At what biaxial strain in the (010) plane does the band gap of VReMo2S8 (Imm2) reach 0.27 eV, to within 0.03 eV? This question is addressed here by calculations with r2SCAN+rVV10 in VASP 6.6.1. The structures used here are those obtained from a previous relaxation with r2SCAN+D3(BJ). The set of settings at which calculations were possible is limited to -2.4, -1.2, 0, +1.2 and +2.4 %.

A first run is made at +1.2 %, giving 0.43 eV. Being too high, the first value calls for a second run, since the appropriate direction cannot be inferred from one result. At -1.2 %, the value is 0.82 eV.

A straight line through the last two results reaches the target at about +2.2 %. The nearest available setting is +2.4 %, which gives 0.25 eV. With this result inside the tolerance, the search is complete after three runs.